# Which of the crystals that contain scandium has the desired mean nearest-neighbour distance?

One at a time, 10 crystals that contain scandium are examined with PBE+D3(BJ) in the unnamed plane-wave code to find a crystal whose mean nearest-neighbour distance comes to 2.0059 Å, within 0.0300 Å. The table below gives the known mean atomic mass of every candidate.

```
candidate   structure  mean atomic mass (u)
Sc2Br3F3           R3                  48.3
ScVBr6          P-31m                  71.9
ScGaN2          P-4m2                  35.7
ScVCl6          P-31m                  38.6
ScVI6           P-31m                 107.2
ScBiTe2S          R3m                 108.2
ScAs3Te2Se        R3m                  86.3
ScAuF4           Cmmm                  53.0
ScBiTe3           R3m                 127.3
Sc2InBiTe6         Pm                 117.9
```

For crystals that contain scandium, earlier work suggests a general tendency: where the mean atomic mass is higher, the mean nearest-neighbour distance is mostly larger as well. The search makes use of this.

Calculated first, ScVCl6 has a mean nearest-neighbour distance of 2.3931 Å. With the value above the target, ScGaN2 is chosen for its lower mean atomic mass of 35.7 u. Its result is 2.0114 Å. The result identifies this crystal as the one sought, which concludes the search.